GaSe (R3m): the biaxial strain in the (0001) plane required for a given band gap

The question was at which biaxial strain in the (0001) plane the band gap of GaSe (R3m) reaches 0.44 eV, within 0.04 eV. It was answered by calculations with PBE+D3(BJ) in GPAW. No runs can be made at settings other than -3, -1.5, 0 and +1.5 %.

The first run, at 0 %, gave 0.79 eV. Too high a value was obtained, and one run does not show which way to go. A second run at -1.5 % gave 1.13 eV. A linear estimate from the last two runs puts the target at about +1.5 %, so the nearest setting available, +1.5 %, was used next. It gave 0.44 eV. This lies within the tolerance, and the search was stopped after three runs.